Using PET-OMAD-S in UPET, I searched for the pressure at which the calculated transverse speed of sound of MgGeO3 (R-3) equals 4.64 km/s to within 0.01 km/s. Calculations can be carried out only at the following settings: 0, 4, 8 and 12 GPa.

I began at 0 GPa and obtained 4.39 km/s.
My first run, at an end of the range of settings, fell short of the target. With every remaining setting on one side of it, I continued with 8 GPa and obtained 4.55 km/s.
A linear estimate from the last two runs places the target near 12.5 GPa. I therefore ran at 12 GPa, the closest setting available, and obtained 4.64 km/s.
This lies within the tolerance around the target of 4.64 km/s, so I ended the search after three runs.